Aim: find the biaxial strain in the (001) plane at which Sr2TiMnO6 (P4/mmm) has a volume per atom of 11.62 Å³, within 0.03 Å³. The runs use PBEsol in CP2K. We can run at -1.6, -0.8, 0, +0.8 and +1.6 % and at no other settings.

The first run, at 0 %, gives 11.48 Å³.

+0.8 % was chosen next because stretching a crystal usually gives it more volume and the last value was too low. It comes out at 11.61 Å³.

This meets the target of 11.62 Å³ to within the tolerance, and the search ends.